Searching among indium-doped crystals for a target maximum gap near the Fermi level

We have 14 indium-doped crystals and want one with a maximum gap near the Fermi level of 1.46 eV, give or take 0.05 eV. The maximum gap near the Fermi level is obtained from r2SCAN+D3(BJ) calculations in VASP, for one candidate after another.

For reference, the table below lists the distance to the site's neighbours of every candidate, taken from earlier calculations.

```
candidate,crystal structure,defect,mean distance to neighbours (Å)
Hf2SeS3,P3m1,"In-doped, cell of 24 atoms",2.614
BaSnF4,P4/nmm,"In-doped, cell of 24 atoms",2.185
HfSnS4,P3m1,"In-doped, cell of 24 atoms",2.611
MoS2,R3m,"In-doped, cell of 36 atoms",2.578
SiS2,CdI2 type,"In-doped, cell of 27 atoms",2.521
Mg2Al2Se5,P-3m1,"In-doped, cell of 36 atoms",2.582
MgSnO2,Pm,"In-doped, cell of 24 atoms",2.293
ZnSnTe2,R3m,"In-doped, cell of 28 atoms",2.800
As2Te3,R-3m,"In-doped, cell of 35 atoms",2.827
WMoS4,P-6m2,"In-doped, cell of 24 atoms",2.537
HfTiS4,P3m1,"In-doped, cell of 24 atoms",2.590
CdPbTe2,R3m,"In-doped, cell of 28 atoms",2.878
Sn4Se5S3,Cm,"In-doped, cell of 24 atoms",2.690
SnF4,I4/mmm,"In-doped, cell of 25 atoms",2.081
```

We choose with a rule drawn from earlier results for indium-doped crystals: a larger distance to the site's neighbours mostly means a smaller maximum gap near the Fermi level. We calculate In-doped Hf2SeS3 first and obtain 0.94 eV. Too low. The next candidate, In-doped SiS2, has a smaller distance to the site's neighbours (2.521 Å) and gives 1.46 eV. That matches 1.46 eV within the tolerance, so this crystal is the one sought, found after two runs.